# A wanted minimum optical phonon frequency within a set of crystals that contain gallium

Here we search 8 crystals that contain gallium for a minimum optical phonon frequency of 59 cm⁻¹ within 2 cm⁻¹. We run PET-MAD-S 1.6+D3(BJ) calculations in UPET, one candidate after the other. Before starting, it helps to look at what is already known. The bulk modulus of each candidate has been calculated before and is given below.

```
candidate    structure  bulk modulus (GPa)
GaIn3TeSe3        P3m1                27.8
Ga4SbAsP2          I-4                68.3
Al4GaSb5           R3m                52.2
Ga2In2TeSe3       P3m1                29.3
ScGaInN3          P3m1               224.0
Sc4GaN5         I4/mmm               209.0
Ga3In2As4P         R3m                63.2
AlGaInP3          P3m1                76.1
```

Among crystals that contain gallium, a higher bulk modulus has mostly gone with a higher minimum optical phonon frequency in earlier results. This tells us where to look first. The first candidate is GaIn3TeSe3, and its minimum optical phonon frequency comes out as 18 cm⁻¹. Since we are below the target, we move to a higher bulk modulus. The candidate is AlGaInP3 (76.1 GPa), and it gives 58 cm⁻¹. So this crystal fits the target within the tolerance, and we stop here.